Calculations with PBEsol, run in VASP 6.6.1, were set up to find the strain along [0001] under uniaxial stress at which the transverse strain of Si5Ge4C (R3m) reached 0.400 %, give or take 0.040 %. Only a fixed set of settings was available for the simulations: -2, -1, +1 and +2 %.

At +2 %, the starting point, the result was -0.378 %. With the current value too low, the search drew on a basic fact: a crystal that is stretched in one direction usually shrinks across it. Following it, the next run was made at -1 % and gave 0.207 %. A linear estimate from the last two runs put the target near -2.0 %, so the run was made at -2 %, the closest setting available. It gave 0.425 %. With that, the target of 0.400 % was met, and the search stopped.